For In2SeS (P-6m2), the biaxial strain in the (0001) plane was sought at which the density equalled 4.998 g/cm³ to within 0.010 g/cm³. The runs used r2SCAN+D4 in VASP 6.6.1. Runs were possible only at the following settings: -1, 0, +1 and +2 %.

The first run, at +2 %, gave 4.880 g/cm³. The run left the value too low. As stretching a crystal usually lowers its density, the setting was moved to 0 %, and the result was 5.000 g/cm³. This value was accepted as within the tolerance, which ended the search.